The maximum zone-centre phonon frequency without LO shift of crystals of space group Cmmm and the search for a wanted value

The target is a maximum zone-centre phonon frequency without LO shift of 297.3 cm⁻¹, with a tolerance of 20.0 cm⁻¹, and the candidates are 11 crystals of space group Cmmm. Their maximum zone-centre phonon frequency without LO shift is calculated one by one with PET-OMat-S in UPET 0.3.1. For all candidates the mean atomic mass is available in advance, as shown below.

```
candidate   mean atomic mass (u)
In3Ni2Ag                      95
ZrTa                         136
Al3Pt5                       132
Co2PtRh                      104
Ti2AlGa                       48
AgRe                         147
Nb2Cr3WN6                     51
Fe4Co5Pt                      71
HfGe3Sn2S9                    61
NbRuO4                        43
Fe7Pt                         73
```

The choice was guided by a trend seen in earlier results for crystals of space group Cmmm, namely that a higher mean atomic mass mostly comes with a lower maximum zone-centre phonon frequency without LO shift.

The first candidate is In3Ni2Ag, and its maximum zone-centre phonon frequency without LO shift comes out as 214.5 cm⁻¹. Since the result lies below the target, the next candidate should have a lower mean atomic mass. This is Fe7Pt, with 73 u, and its calculation gives 289.1 cm⁻¹. Since this lies within the tolerance, the crystal in question is the one sought, and the search stops after two runs.